## A screen of crystals that contain copper for a target minimum direct gap

We searched 9 crystals that contain copper for a minimum direct gap of 1.009 eV (within 0.020 eV). The minimum direct gap of each candidate was computed in turn with r2SCAN in the unnamed code.

The table below gives the mean atomic mass of each candidate, which is known beforehand.

```
candidate	structure	mean atomic mass (u)
CuPbAsO4	P-1	58.52
ZnCu2GeS4	I-42m	49.17
Ga2Cu2Te3S	C2	85.17
CaCu2SnSe3S	Cm	69.36
Cu3TeS3Cl	R3m	56.23
Al2CuAgTe4	I-42m	91.97
NaY2CuS4	Cmcm	49.07
CdCu2SiTe4	I-42m	97.25
Cu2HgGeS4	I-42m	66.07
```

We are guided by earlier results for crystals that contain copper, in which a higher mean atomic mass mostly came with a smaller minimum direct gap.

1. First in line is Cu3TeS3Cl. Its minimum direct gap is 1.080 eV.
2. Since the value is too high, the next candidate should have a higher mean atomic mass. We chose CuPbAsO4, with 58.52 u, and found 2.315 eV.
3. The result for CuPbAsO4 moved away from the target, against the rule of thumb, so the mean atomic mass is not all that matters here. We continue the search. To bring the result down, we pick a crystal with a higher mean atomic mass, namely CdCu2SiTe4 (97.25 u), and obtain 0.740 eV.
4. A linear estimate from the two latest results points to a mean atomic mass around 90.64 u, and Al2CuAgTe4 (91.97 u) is the nearest candidate still left. It gives 1.008 eV.

The result falls within the tolerance, so this is the crystal the search was after.